# Which of the crystals that contain niobium reaches the wanted maximum zone-centre phonon frequency without LO shift

This search goes through 11 crystals that contain niobium to find a maximum zone-centre phonon frequency without LO shift of 617.33 cm⁻¹, within 20.00 cm⁻¹. One candidate is calculated at a time, using PET-MAD-S 1.6 in UPET. Earlier calculations give the bulk modulus for each candidate, as listed below.

| candidate | structure | bulk modulus (GPa) |
|---|---|---|
| K6TaNbSe8 | R3 | 17 |
| TaNbAl4 | P2 | 120 |
| TiTaNb2 | Heusler | 125 |
| Ti2NbN3 | I4/mmm | 267 |
| Ta2NbRu3 | P4/mmm | 195 |
| TaNbGe4 | F222 | 136 |
| TaNb3As2P2 | Pmm2 | 163 |
| Ta2NbWC4 | R3m | 280 |
| TaNbWC3 | I4mm | 277 |
| TiTa2Nb3N6 | Cm | 263 |
| NbCu | Cmcm | 165 |

Among crystals that contain niobium, a higher bulk modulus mostly goes with a higher maximum zone-centre phonon frequency without LO shift, according to earlier results. The search uses this as a guide. The first candidate is TaNbAl4. Its maximum zone-centre phonon frequency without LO shift comes out as 353.93 cm⁻¹. Too low. The search moves to a higher bulk modulus and takes TiTa2Nb3N6 (263 GPa). Its result is 623.66 cm⁻¹. This crystal meets the target, which ends the search after two runs.